## Finding the biaxial strain in the (100) plane at which PbZrO3 (Amm2) reaches a target minimum direct gap

The minimum direct gap of PbZrO3 (Amm2) is to be brought to 2.884 eV, within 0.006 eV, by choosing the biaxial strain in the (100) plane. The calculations use SIESTA with PBE. Calculations can be done at -3, -1.5, 0, +1.5 and +3 % and at no other setting.

The first value, obtained at 0 %, is 2.802 eV. This is too low, and one run does not show which way to go, so a second run is made at -3 %. It gives 2.593 eV. A linear estimate from the last two runs puts the target at about +1.2 %. The nearest available setting, +1.5 %, gives 2.871 eV. The last step went the right way but not far enough, so the next run is at +3 %, further on. It gives 2.886 eV. With this value the target of 2.884 eV is met, and no further run is needed.